### Screening crystals that contain arsenic for a target band gap

Which of 13 crystals that contain arsenic has a band gap of 0.846 eV within 0.060 eV? Candidates calculated in turn with PBE+D3(BJ) using CP2K. Crystal structures were relaxed with PBEsol before these calculations. Candidates with their known mean atomic mass:

```
candidate          mean atomic mass (u)
Al2AsP (R3m)                      39.96
GaInAs2 (P-4m2)                   83.60
AlGa4AsP4 (Imm2)                  50.47
CuSn4As3 (P-6m2)                  95.39
AlIn5As3P3 (P3m1)                 76.56
GaInAsP (Pmm2)                    72.61
Al4InAs3P2 (R3m)                  50.95
InBAsN (R3m)                      53.64
Cu6AsP3 (R-3m)                    54.91
BAsO4 (I-4)                       24.95
GaB3SbAs3 (Ima2)                  56.08
In4Sb2AsP (Cm)                   101.09
Li5AsO (F-43m)                    17.95
```

Among crystals that contain arsenic, those with a higher mean atomic mass have mostly had a smaller band gap in earlier results, so the search uses mean atomic mass as a guide.

1. AlGa4AsP4 first. Result 1.504 eV.
2. Too high, so the search moves to a higher mean atomic mass. GaB3SbAs3, with 56.08 u, gives 0.253 eV.
3. Estimate by straight line: mean atomic mass ≈ 53.42 u. Next InBAsN (53.64 u): 0.000 eV.
4. Away from the target with InBAsN, contrary to what mean atomic mass suggested. Continuing the search. To bring the result up, Al4InAs3P2 is calculated next, with a lower mean atomic mass of 50.95 u. It gives 0.844 eV.

That meets the target of 0.846 eV, so this crystal is the one looked for. Stopped after four runs.